# Matching a target lattice parameter a within crystals of the Cu3Au type

We screen 13 crystals of the Cu3Au type for a lattice parameter a of 4.7878 Å, allowing 0.0400 Å, with sequential SevenNet-l3i5 calculations in SevenNet.

The candidates and their known mean atomic mass are as follows.

<table>
<tr><th>candidate</th><th>mean atomic mass (u)</th></tr>
<tr><td>AlNi3</td><td>50.8</td></tr>
<tr><td>CoPd3</td><td>94.5</td></tr>
<tr><td>Ni3Sn</td><td>73.7</td></tr>
<tr><td>Pt3Sn</td><td>176.0</td></tr>
<tr><td>CaSn3</td><td>99.1</td></tr>
<tr><td>Pd3Rh</td><td>105.5</td></tr>
<tr><td>Pd3Sn</td><td>109.5</td></tr>
<tr><td>FePt3</td><td>160.3</td></tr>
<tr><td>ErTl3</td><td>195.1</td></tr>
<tr><td>SrSn3</td><td>110.9</td></tr>
<tr><td>FeIr3</td><td>158.1</td></tr>
<tr><td>Cu3Pd</td><td>74.3</td></tr>
<tr><td>ZnAu3</td><td>164.1</td></tr>
</table>

We select candidates using earlier results for crystals of the Cu3Au type, in which a higher mean atomic mass mostly accompanies a larger lattice parameter a. For FeIr3, the first candidate, the calculation gives 3.8087 Å. The result lies below the target, which points to ErTl3 with its higher mean atomic mass of 195.1 u. It yields 4.7621 Å. With this result inside the tolerance, the search identifies this crystal and concludes after two runs.